In this section, 14 crystals with the spinel structure that contain sulfur were searched for one with a formation energy of -2.07 eV/atom to within 0.06 eV/atom. The runs were made one after another with MACE-MPA-0 in MACE. For each candidate, the volume per atom was available from previous calculations, as the table shows.

| candidate | volume per atom (Å³) |
|---|---|
| Lu2ZnS4 | 22.71 |
| CaLu2S4 | 25.77 |
| Lu2HgS4 | 25.03 |
| Co2NiS4 | 14.63 |
| ZnAl2S4 | 18.39 |
| Cr2HgS4 | 19.82 |
| Lu2CdS4 | 24.68 |
| V2HgS4 | 20.17 |
| In2HgS4 | 23.96 |
| MgSc2S4 | 21.98 |
| FeNi2S4 | 14.70 |
| CuRh2S4 | 17.29 |
| ZnIn2S4 | 22.01 |
| In2NiS4 | 20.73 |

Previous results had indicated that, among crystals with the spinel structure that contain sulfur, a larger volume per atom usually meant a lower formation energy, and candidates were chosen with this in view.

The first candidate was Lu2HgS4, whose formation energy came out at -1.53 eV/atom.

This was too high, so a crystal with a larger volume per atom was taken next: CaLu2S4, whose volume per atom was 25.77 Å³. It gave -2.07 eV/atom.

The crystal examined last was accordingly the one being looked for.